### Finding the biaxial strain in the (100) plane that gives SiGeN2O (P2_1) a chosen minimum direct gap

At which biaxial strain in the (100) plane does the minimum direct gap of SiGeN2O (P2_1) come to 5.490 eV, within 0.020 eV? The following runs with G0W0@PBEsol in VASP 6.6.1 settle this. The geometries used here come from an earlier relaxation with PBE. Calculations are available only at the following settings: -0.75, 0, +0.75 and +1.5 %.

A first run at 0 % yields 5.736 eV.

The value is too high. With only one run we cannot tell the direction, so we try +0.75 % next and get 5.626 eV.

The linear estimate from the last two runs is about +1.68 %, so the next run is at +1.5 %, the nearest available setting. It gives 5.502 eV.

The result is within the tolerance, which ends the search.